The density of ScAl2 (cubic Laves) depends on the biaxial strain in the (001) plane. We look for the biaxial strain in the (001) plane that gives 2.827 g/cm³, within 0.010 g/cm³. For this we run r2SCAN calculations in the unnamed plane-wave code. Only a fixed set of settings is available. These are 0, +1.5, +3 and +4.5 %.

The first run is at 0 %. It gives 3.045 g/cm³. Our value is too high. It is known that stretching a crystal usually lowers its density. This points to +1.5 % as the next setting. With +1.5 %, the value is 2.971 g/cm³.

Draw a straight line through the last two results. It meets the target near +4.4 %. The closest setting we can use is +4.5 %, which gives 2.832 g/cm³. This value is close enough to the target. No further runs are needed.